Which pressure gives SrHfAl2O6 (R32) a band gap of 3.731 eV, within 0.005 eV? Each run is an RPBE calculation in VASP. The available settings are 0, 1.5, 3 and 4.5 GPa, and no runs can be made at other values.

First run at 1.5 GPa: 3.669 eV. The value is below the target, and the direction is not yet known. Second run at 3 GPa gives 3.701 eV. Drawing a straight line through the last two results gives about 4.4 GPa. 4.5 GPa is the nearest setting and yields 3.731 eV. That lies close enough to the target of 3.731 eV, and the search stops here after three runs.